Which biaxial strain in the (0001) plane brings the in-plane stress of TaNb3Co8 (R3m) to 7.08 GPa within 0.80 GPa? PET-OMat-S runs in UPET 0.3.1 decide it. Choice of setting is restricted to -2, -1, +1 and +2 %.

Run 1, at -2 %, gives -9.37 GPa. So far the value is too low. It is known that more stretching needs more tensile stress, so the next run uses +1 % and gives 3.89 GPa. A straight line through the last two results points to about +1.7 %. +2 % is the nearest setting and gives 7.49 GPa. This lies within tolerance. No further runs are needed.